To find which of 12 crystals of three elements reaches a band gap of 0.92 eV within 0.20 eV, the candidates are calculated one after another with VASP at the HSE06 level.

The table below lists the volume per atom of each candidate, taken from earlier calculations.

\begin{tabular}{lrr}
\hline
candidate & structure & volume per atom (Å³) \\
\hline
MgHfN2 & I4\_1/amd & 11.024 \\
AlB2N3 & P-4m2 & 7.189 \\
Li3NbO4 & I-43m & 9.210 \\
GaAlAs2 & P3m1 & 22.824 \\
InSbF6 & R-3 & 17.569 \\
Hg3Se2S & P3m1 & 28.391 \\
CsCdF3 & cubic perovskite & 18.433 \\
ZrTeO & P4/nmm & 20.764 \\
AlAgSe2 & R-3m & 23.255 \\
AlAgS2 & I-42d & 21.343 \\
BaSiO3 & cubic perovskite & 10.751 \\
NbCo2Ru & P4/mmm & 12.448 \\
\hline
\end{tabular}

Since earlier results for crystals of three elements show that those with a larger volume per atom mostly have a smaller band gap, the volume per atom of each candidate offered a guide to where its band gap would lie.

Beginning with Li3NbO4, one obtains a band gap of 5.65 eV.

The value lies above the target, which points to a candidate whose volume per atom is larger. For Hg3Se2S, with 28.391 Å³, the result is 0.00 eV.

Joining the last two results by a straight line suggests a volume per atom near 25.268 Å³. The nearest remaining candidate is AlAgSe2, with 23.255 Å³, for which the result is 1.82 eV.

After three runs, the search ends without a match. Both the accumulated results and the selection rule point to a volume per atom between 23.255 Å³ and 28.391 Å³ for the sought crystal, but no remaining candidate lies in this range, and the nearest result, 1.82 eV, belongs to AlAgSe2.